Which of the crystals of space group P3m1 that contain nitrogen has the wanted elastic constant C33

Which of 11 crystals of space group P3m1 that contain nitrogen has an elastic constant C33 of 196.01 GPa, within 20.00 GPa? We calculate the elastic constant C33 one candidate at a time with PET-MAD-S 1.6 in UPET 0.3.1.

We already have the formation energy of every candidate from earlier calculations. The table shows them.

```json
[
  {"candidate": "Ga2InSbN2", "formation energy (eV/atom)": -0.310},
  {"candidate": "Al3P2N", "formation energy (eV/atom)": -0.712},
  {"candidate": "AlInBN3", "formation energy (eV/atom)": -0.505},
  {"candidate": "Ti3Mo3C2N4", "formation energy (eV/atom)": -0.913},
  {"candidate": "W2MoN3", "formation energy (eV/atom)": -0.193},
  {"candidate": "HfNb2Mo3N6", "formation energy (eV/atom)": -0.875},
  {"candidate": "ZrV5CN5", "formation energy (eV/atom)": -1.129},
  {"candidate": "Ga3In3As2N4", "formation energy (eV/atom)": -0.066},
  {"candidate": "Sc2AlGa3N6", "formation energy (eV/atom)": -1.065},
  {"candidate": "AlGa2As2N", "formation energy (eV/atom)": -0.358},
  {"candidate": "AlGaIn2N4", "formation energy (eV/atom)": -0.539}
]
```

Earlier results show a trend for crystals of space group P3m1 that contain nitrogen. A higher formation energy usually comes with a lower elastic constant C33. We choose candidates with this in mind.

We start with AlInBN3, which gives 499.38 GPa.

This is too high, so we pick a crystal with a higher formation energy: Ga3In3As2N4, at −0.066 eV/atom. It gives 206.10 GPa.

That matches 196.01 GPa. The search ends after two runs.